Search over pressure for the volume per atom of Li2AgGe (R-3m)

For Li2AgGe (R-3m), the pressure is sought at which the volume per atom equals 14.44 Å³ to within 0.06 Å³. The runs are done with PET-OMAD-S in UPET. The available settings are limited to 0, 1.5, 3 and 6 GPa.

Starting at 0 GPa gives a value of 14.83 Å³. It is known that pressure lowers the volume per atom. The value so far being too high, 3 GPa was chosen next and gave 14.14 Å³. A straight line through the last two runs reaches the target at about 1.7 GPa. The nearest available setting, 1.5 GPa, gives 14.46 Å³. The value is close enough to the target, so no further run is needed. The search took three runs.